Finding the thickness of a film with (110) faces at which CdSe (zinc blende) attains a chosen band gap

I sought the thickness of a film with (110) faces at which the band gap of CdSe (zinc blende) reaches 1.08 eV within 0.02 eV, using PBE calculations in Quantum ESPRESSO. Calculations can be carried out only at the following settings: 6.6, 8.8, 11 and 13.2 Å.

The initial calculation at 11 Å resulted in 1.18 eV. With the result above the target and no direction yet known, I tried 13.2 Å next, which gave 1.09 eV. This lies within the tolerance around the target of 1.08 eV, so I ended the search after two runs.